Searching crystals of space group R32 for a given degree of spin polarisation near the Fermi level

Here 10 crystals of space group R32 are searched for a degree of spin polarisation near the Fermi level of 52 %, within 3 %. PBE runs in GPAW take them one after another. Already at hand is the mean atomic mass of every candidate:

```
candidate,mean atomic mass (u)
CaHfRu2O6,51.67
Fe4S3O3,36.76
CaTiRu2O6,38.61
LiMnC2O6,18.19
CaRu2SnO6,45.69
CrFeO3,31.17
VCrO3,30.19
CaZrRu2O6,42.94
LiVC2O6,17.79
LaCo2BO6,36.36
```

The choice rests on earlier results for crystals of space group R32. There, the degree of spin polarisation near the Fermi level is mostly lower where the mean atomic mass is higher.

1. A first run on LiMnC2O6 returns a degree of spin polarisation near the Fermi level of 100 %.
2. Above target, so CrFeO3 is chosen for its higher mean atomic mass of 31.17 u. It yields 17 %.
3. The last result is below the target, so the search moves to a lower mean atomic mass. VCrO3, with 30.19 u, gives 100 %.

No match was found. Given the rule that guided the search and the values found so far, the mean atomic mass of the wanted crystal should fall between 30.19 u and 31.17 u. Every untried candidate lies outside that range. The nearest value came from CrFeO3, at 17 %.